From 17 films with (100) faces, a crystal is to be identified whose minimum direct gap is 3.253 eV, within 0.100 eV. The minimum direct gap is obtained one candidate at a time from PBEsol calculations in the unnamed plane-wave code. The mean nearest-neighbour distance of each candidate is known from earlier calculations and is listed below.

| candidate | crystal structure | film | mean nearest-neighbour distance (Å) |
|---|---|---|---|
| Mg5Zn2O7(100) | C2/m | 9.4 Å | 2.039 |
| Li2MgZrO4(100) | I-4m2 | 4.2 Å | 2.044 |
| Cd3Hg2SeS4(100) | I-4m2 | 4.2 Å | 2.461 |
| Li2ScInO4(100) | I-4m2 | 6.4 Å | 2.085 |
| HfSiO4(100) | Pmn2_1 | 6.0 Å | 1.745 |
| GaInTe5(100) | I-4 | 11.9 Å | 2.692 |
| Cd2SiSnP4(100) | I-4 | 8.6 Å | 2.352 |
| ZnO(100) | P4_2/mnm | 11.0 Å | 1.899 |
| Y2O3(100) | C2/m | 18.2 Å | 2.213 |
| Ga2O3(100) | Pbcn | 7.4 Å | 1.894 |
| BiVO4(100) | I4_1/amd | 3.7 Å | 1.798 |
| Si3SnF(100) | – | 13 Å, H-capped, F at the surface | 2.122 |
| AlGa2N3(100) | Imm2 | 6.3 Å | 1.853 |
| GaAlN2(100) | P-4m2 | 11.0 Å | 1.880 |
| Mg2SbN3(100) | Cmc2_1 | 15.4 Å | 2.002 |
| Al2In2S5O(100) | C2 | 13.6 Å | 2.216 |
| ZrGeO4(100) | C2/m | 16.9 Å | 1.854 |

Among films with (100) faces, the minimum direct gap has in earlier results mostly fallen as the mean nearest-neighbour distance rises, and the search is guided accordingly.

The first crystal calculated is AlGa2N3(100), with a result of 2.057 eV. The result lies below the target. The next choice is therefore HfSiO4(100), whose mean nearest-neighbour distance of 1.745 Å is smaller. Its result is 3.957 eV. The last two results suggest, by a linear estimate, a mean nearest-neighbour distance of about 1.785 Å. BiVO4(100) is closest among those left, at 1.798 Å. It yields 3.247 eV. As this agrees with the target value of 3.253 eV within the tolerance, this crystal is the one sought.